You wanted to know what share of N replaced by O brings the lattice parameter a of CaCd2C3N6 (C2/m) to 6.339 Å, give or take 0.010 Å. I ran PET-OMat-S calculations in UPET to find out. The calculations can only be run at 0, 5.56, 8.33 and 16.67 %.

The first run, at 8.33 %, gave 6.305 Å. Since the result is below the target and one run says nothing about the direction, I ran a second calculation at 5.56 %, which came to 6.301 Å. The value moved away from the target, so I went back the other way to 16.67 % and got 6.364 Å. So the search ends without a match. The target, 6.339 Å, falls between the results for the neighbouring settings 8.33 % and 16.67 %, and neither is within the tolerance. The closest result is 6.364 Å, for 16.67 %. On a straight line between the two, the target would be met at about 13.1 %.